One of 15 crystals that contain zinc with an effective hole mass of 0.336 mₑ, within a tolerance of 0.040 mₑ, is sought. The candidates are calculated in turn with LDA, using GPAW 26.7.0. Values of the band gap are available from earlier calculations for all candidates and are summarised in the following table.

| candidate | band gap (eV) |
|---|---|
| Mg2ZnO3 (P-3m1) | 3.344 |
| Mg4ZnCdO6 (P-3m1) | 2.407 |
| ZnS (zinc blende) | 2.147 |
| ZnBeS2 (P-4m2) | 2.832 |
| CaZnO2 (P-4m2) | 1.746 |
| Ca2ZnWO6 (P2_1/c) | 2.994 |
| Zn6Te3SeS2 (Cm) | 0.936 |
| Zn2BeS3 (Imm2) | 2.844 |
| SrCa3Zn2W2O12 (P1) | 3.017 |
| Zn6Te2SeS3 (P3m1) | 0.308 |
| MgZn2Te3 (P3m1) | 1.366 |
| Zn3BeS4 (P3m1) | 2.620 |
| Zn5CdTe6 (C222) | 0.417 |
| Zn8Cd2Te3Se4S3 (Pm) | 0.577 |
| Na2MgZnAs2 (P-4m2) | 0.564 |

In earlier results for crystals that contain zinc, the effective hole mass mostly rises with the band gap, a larger band gap going with a larger effective hole mass. This trend guides the selection. As the first candidate, Zn5CdTe6 is taken. Its effective hole mass comes out as 0.234 mₑ. This result is too low, so a crystal with a larger band gap is taken next: Zn8Cd2Te3Se4S3, with a band gap of 0.577 eV. It gives 0.329 mₑ. This crystal is therefore the one that was sought, and the search ends.